Which biaxial strain in the (100) plane gives CoNiSiGe (P4mm) a volume per atom of 11.76 Å³? The tolerance is 0.01 Å³. Runs with PBEsol in GPAW 26.7.0 settle this. Each run must use one of the settings -3, -1.5, 0, +1.5 and +3 %.

Starting at +1.5 % gives a value of 11.95 Å³. The result up to now is too high. The relevant fact is that stretching a crystal usually gives it more volume. This points toward -1.5 %. At -1.5 % the value is 11.83 Å³. The last two runs define a straight line. It meets the target at about -3.3 %. At -3 %, the nearest setting, the value is 11.76 Å³. This lies within the tolerance, and the search ends.